**Search over pressure for a target band gap in ZrTiO4 (P-4m2)**

At which pressure does the band gap of ZrTiO4 (P-4m2) come to 3.862 eV, within 0.007 eV? Calculations with G0W0@PBE in VASP are used to answer this. The crystal structures had been relaxed with r2SCAN before these calculations. Runs are possible at 0, 5, 10 and 20 GPa only, so the answer has to be one of these settings.

The first run, at 0 GPa, gives 3.815 eV.

A value below the target came from the very first run, which used an extreme setting. Only the settings on the opposite side are left, and 10 GPa is tried next, giving 3.894 eV.

The last two runs, joined by a straight line, point to about 5.9 GPa. The run is made at 5 GPa, the nearest available setting, with a result of 3.863 eV.

That result lies close enough to 3.862 eV, so no further run is needed.